Which biaxial strain in the (11-20) plane gives NbCrCN (P3m1) a density of 7.15 g/cm³, within 0.01 g/cm³, is the question here, and calculations with PBEsol in SIESTA settle it. We restrict the runs to 0, +1, +2 and +3 %, and no intermediate settings are computed.

A first run at +2 % returns 7.25 g/cm³.

The search now has a value that is too high. Because stretching a crystal usually lowers its density, it turns to +3 %, and this run produces 7.15 g/cm³.

The value now falls within the tolerance, which ends the search after two runs.